# Thickness of a hydrogen-capped film with (111) faces needed for a given electron affinity in Si (diamond)

The question here is at which thickness of a hydrogen-capped film with (111) faces the electron affinity of Si (diamond) reaches 2.88 eV, within 0.02 eV. It is answered with PBE0@PBE calculations in GPAW 26.7.0. Atomic positions and cells were taken from a prior relaxation with PBEsol. Calculations for this entry are available only at 6.3, 9.4, 12.5 and 15.7 Å.

A first calculation at 9.4 Å returns 3.10 eV. The result is above what is sought. To learn which way the setting should change, a second calculation is done at 15.7 Å, which gives 3.25 eV. That moved away from the target. Going to the other side, to 6.3 Å, gives 2.88 eV. This meets the target of 2.88 eV within the tolerance, and the search is complete.

The table that follows lists each of these runs in turn, in the order they were made.

```
thickness (Å)  electron affinity (eV)
9.4                              3.10
15.7                             3.25
6.3                              2.88
```